Which of 12 crystals of space group P-62m has a Debye temperature of 301.46 K, within 8.00 K? To find out, I calculated the Debye temperature of the candidates one at a time with SevenNet-l3i5 in SevenNet 0.13.0.

Earlier calculations provide the mean nearest-neighbour distance for all of the candidates, which I list here.

```
candidate    mean nearest-neighbour distance (Å)
ZrCoP                                     2.4664
Ti3Co3Si2Ge                               2.4107
Zr6NiGe2                                  2.7726
Ta6Si2B                                   2.5698
ZrNiP                                     2.4676
Sc3TiO6                                   1.9731
Ti4P2C                                    2.2378
ZrFeP                                     2.4807
Sc6GaTe2                                  2.9085
FeRhGe                                    2.5119
Zr3Al3PdIr2                               2.6968
FeRhSi                                    2.4362
```

The search was guided by a trend seen in earlier results for crystals of space group P-62m, namely that a larger mean nearest-neighbour distance mostly comes with a lower Debye temperature.

Starting with Zr6NiGe2, I obtained a Debye temperature of 283.62 K. To bring the value up, the next crystal needed a smaller mean nearest-neighbour distance. I took Zr3Al3PdIr2, with 2.6968 Å, and the result was 222.09 K. Against the rule of thumb, Zr3Al3PdIr2 took the value away from the target, which shows that the mean nearest-neighbour distance is not all that counts. The search continued from there. As the value was too low, I moved to FeRhGe, whose mean nearest-neighbour distance of 2.5119 Å is smaller. It gave 299.65 K. That result identifies the crystal I was looking for, and no further candidates were examined.